At which pressure does the lattice parameter a of Sr2ZrNbO6 (P4/mmm) reach 4.0928 Å, within 0.0030 Å? Calculations with PBE in VASP 6.6.1 answer this. The available settings are 0, 2, 4 and 8 GPa, and no other values can be run.

At 0 GPa, the first calculation gives 4.1166 Å.

The value so far is too high. Since pressure usually shortens the lattice parameters, the next setting to try is 4 GPa, which gives 4.0844 Å.

The target is bracketed by the runs at 0 GPa and 4 GPa. We therefore calculate at 2 GPa, between these settings, and get 4.1001 Å.

Since 2 GPa and 4 GPa are neighbouring settings whose results enclose the target of 4.0928 Å, and neither result falls within the tolerance, no available setting meets the target. We report 2 GPa, which comes closest with 4.1001 Å. A straight line between the two results puts the target at about 2.9 GPa.